Among 14 crystals of space group P4/nmm, we look for one with a heat capacity at 300 K of 23.9 J/(K·mol of atoms), to within 0.2 J/(K·mol of atoms). Candidates are calculated one after another with PET-OMAD-S in UPET.

For each candidate, the volume per atom is already available from previous calculations:

| candidate | volume per atom (Å³) |
|---|---|
| KLiSe | 23.8 |
| KCdBi | 32.8 |
| PbBrF | 21.7 |
| ScCuAs2 | 16.4 |
| HfAu | 18.8 |
| RuWN | 11.4 |
| SrAgTeF | 21.9 |
| RbLiSe | 25.8 |
| KLiTe | 29.0 |
| SrHCl | 18.8 |
| HfGeS | 16.9 |
| LaAgPb2 | 26.7 |
| HfSiSe | 17.6 |
| KLiS | 21.0 |

Earlier results for crystals of space group P4/nmm show that those with a larger volume per atom mostly have a higher heat capacity at 300 K. This guides the choice of the next candidate.

1. We start with PbBrF. The result is 25.8 J/(K·mol of atoms).
2. To lower the result, ScCuAs2 is taken next, with a smaller volume per atom of 16.4 Å³. It gives 24.0 J/(K·mol of atoms).

The result is within the tolerance, so this is the crystal that was looked for.